I sought, among 11 crystals of three elements, a crystal with an elastic constant C12 of 34.9 GPa within 4.0 GPa. The elastic constant C12 was computed with vdW-DF3-opt2 in Quantum ESPRESSO, one candidate at a time. I begin with the volume per atom of the candidates, known from earlier calculations and given in the table below.

| candidate | volume per atom (Å³) |
|---|---|
| InNiSb (half-Heusler) | 20.3 |
| ScAlO3 (R3c) | 9.9 |
| InNi2Cu (P4/mmm) | 13.0 |
| GaInSe3 (P6_3/mmc) | 25.0 |
| La3MgO (Pm-3m) | 26.3 |
| GaInS3 (P6_3/mmc) | 21.4 |
| PtIrSi (half-Heusler) | 15.1 |
| GaAgSe2 (P-4m2) | 25.0 |
| TiPtGe (half-Heusler) | 17.5 |
| GaAgTe2 (P-4m2) | 30.9 |
| Y3MgO (Pm-3m) | 22.1 |

For crystals of three elements, previous results indicate that the elastic constant C12 is mostly lower when the volume per atom is larger. This tells me which candidate to take next.

The first candidate is InNi2Cu, with an elastic constant C12 of 116.8 GPa. Since the value exceeds the target, the next candidate should have a larger volume per atom. I chose Y3MgO (22.1 Å³) and obtained 43.0 GPa. The result is above the target. Moving to a larger volume per atom, I took GaInSe3, at 25.0 Å³, which gives 66.3 GPa. Against the tendency I had assumed, GaInSe3 moves the value away from the target. This shows that the volume per atom does not determine everything. The search continues. Since the value exceeds the target, the next candidate should have a larger volume per atom. I chose GaAgTe2 (30.9 Å³) and obtained 29.8 GPa. The result is below the target. Moving to a smaller volume per atom, I took La3MgO, at 26.3 Å³, which gives 36.3 GPa. With 36.3 GPa, La3MgO lies within the tolerance of the target, and the search ends after five runs.